### Minimum direct gap of Al2AsP (R3m) and the pressure required for a given value

At what pressure does the minimum direct gap of Al2AsP (R3m) reach 2.042 eV, within 0.006 eV? Calculations with WC in PySCF are used to answer this. The geometries were taken from an earlier relaxation with PBE. Results can be obtained at 0, 0.5, 1, 1.5 and 2 GPa and at no other setting.

The first calculation, at 0 GPa, yields 2.007 eV. The search began at the end of the range. That first value was too low. So the remaining settings all lie on one side. Next comes 0.5 GPa, which gives 2.039 eV. The result meets the target within the tolerance, and the search stops here, after two runs.